Problem: at which pressure does the volume per atom of YScO3 (P6_3/mmc) reach 13.2 Å³, within 0.1 Å³? Calculations with PET-OMat-S+D3(BJ) in UPET answer this. The setting must be one of 0, 3, 6 and 9 GPa, as no other runs are possible.

To begin, 0 GPa is tried, giving 14.0 Å³. Here the value is too high. It is known that pressure lowers the volume per atom, so 3 GPa is chosen next. The run gives 13.7 Å³.

A straight line through the last two runs reaches the target at about 8.0 GPa. The nearest available setting is 9 GPa, which gives 13.2 Å³. Since this lies within the tolerance of the target value, no further runs are needed.

Each run mentioned above appears in the following table, in the order it was made.

| pressure (GPa) | volume per atom (Å³) |
|---|---|
| 0 | 14.0 |
| 3 | 13.7 |
| 9 | 13.2 |